Question: which of 13 crystals of space group P-4m2 reaches a band gap of 0.963 eV, within 0.200 eV? Candidates are taken one by one and calculated with HSE06 in VASP. The crystal structures were relaxed beforehand with r2SCAN, a different method from the one used for these values.

Below, the candidates are listed with their known mean atomic masses.

```
candidate    mean atomic mass (u)
ScNbO4                       33.6
GaAlN2                       31.2
ZrSnS4                       56.4
Al2CO                        20.5
AgBi3As2Te2                 142.5
In3AgSe2N2                   79.8
Ge3Sn                        84.1
CdSiP2                       50.6
Be2TeSe                      56.1
YTaO4                        55.6
In3AgP2Se2                   84.0
Mg4Te3Se                     69.9
InAlN2                       42.5
```

Among crystals of space group P-4m2, a higher mean atomic mass has mostly gone with a smaller band gap in earlier results. The search uses this to pick candidates.

First calculated: CdSiP2, giving 1.212 eV. Since the value lies above the target, we take Be2TeSe, whose mean atomic mass is higher at 56.1 u. Its result is 2.650 eV. The result for Be2TeSe moved away from the target, against the rule of thumb. So mean atomic mass alone does not settle it, and the search goes on. Since the value lies above the target, we take In3AgP2Se2, whose mean atomic mass is higher at 84.0 u. Its result is 0.933 eV. This crystal is the one that was looked for, so the search stops here.